Among 11 crystals that contain tin, one with a band gap of 2.28 eV within 0.09 eV is sought. Candidates are calculated one after another using RPBE in GPAW 26.7.0. All structures had been relaxed with PBEsol prior to the calculations reported here.

The mean atomic mass of each candidate is already known and is listed below.

| candidate | structure | mean atomic mass (u) |
|---|---|---|
| SnO2 | P6_222 | 50.2 |
| MgSnPbBr6 | P312 | 92.2 |
| Mg6SnP | Amm2 | 36.9 |
| Zn3CdSn2O8 | Imm2 | 48.1 |
| ZnAu2SnS4 | I-42m | 88.3 |
| SnSiO4 | Cmmm | 35.1 |
| NiPdSn8 | C222 | 111.5 |
| GeSn2N4 | P2_1/m | 52.3 |
| SnSiO4 | Pc | 35.1 |
| GeSnTeSe | Amm2 | 99.5 |
| Zr2SnPbO6 | P4/mmm | 60.4 |

Earlier results for crystals that contain tin show that those with a higher mean atomic mass mostly have a smaller band gap. This trend guides the choice of candidates.

The initial calculation, for Zr2SnPbO6, yields 2.10 eV. Since the result is too low, GeSn2N4 is chosen next for its lower mean atomic mass (52.3 u). Its calculation yields 0.64 eV. For GeSn2N4, the value departs from the target rather than approaching it. The mean atomic mass thus accounts for only part of the variation, and further candidates are needed. A result below the target calls for a crystal with a lower mean atomic mass. The next candidate, SnSiO4 (Cmmm) (35.1 u), gives 2.24 eV. This crystal thus meets the target of 2.28 eV within the tolerance and ends the search after three runs.